# A chosen defect formation energy sought among point defects in crystals that contain aluminium

It was to be found which of 11 point defects in crystals that contain aluminium reaches a defect formation energy of 2.711 eV, within 0.500 eV. For this, the candidates were calculated one at a time with PBEsol, using VASP.

Listed below is the maximum shift of a host atom of each candidate, taken from earlier calculations.

| candidate | crystal structure | defect | max. shift of a host atom (Å) |
|---|---|---|---|
| Al2PN | R3m | N vacancy, cell of 27 atoms | 0.57 |
| AlIn5N6 | R3 | Cu interstitial, cell of 25 atoms | 0.23 |
| Al2Ni | CdI2 type | Al vacancy, cell of 26 atoms | 0.06 |
| ScAlCu2O4 | C2/m | Al-on-Sc antisite, cell of 32 atoms | 0.15 |
| GaAlN2 | Cm | Ga vacancy (site 2 of 3), cell of 23 atoms | 0.24 |
| Al8Cu3Pt | C222 | Cu vacancy (site 2 of 3), cell of 35 atoms | 0.07 |
| Al2SiO5 | P-1 | Al vacancy (site 4 of 4), cell of 31 atoms | 0.20 |
| AlInCdO4 | Imma | Al vacancy, cell of 27 atoms | 0.38 |
| AlCuO2 | R-3m | Al-on-Cu antisite, +0.8% biaxial strain in the (0001) plane, cell of 28 atoms | 0.10 |
| Al4CoNiRu2 | R-3m | Ni-on-Co antisite, cell of 32 atoms | 0.03 |
| Al3InC3 | P-6m2 | Al vacancy (4-fold site), cell of 27 atoms | 1.12 |

The candidates were chosen with the help of earlier results for point defects in crystals that contain aluminium, in which a larger maximum shift of a host atom mostly goes together with a higher defect formation energy.

The search was started with the Ni-on-Co antisite in Al4CoNiRu2, which gave −0.157 eV.

To bring the result up, the Cu interstitial in AlIn5N6 was taken next, as its maximum shift of a host atom of 0.23 Å is larger. It gave 3.044 eV.

The tolerance is met, so this is the crystal that was being looked for.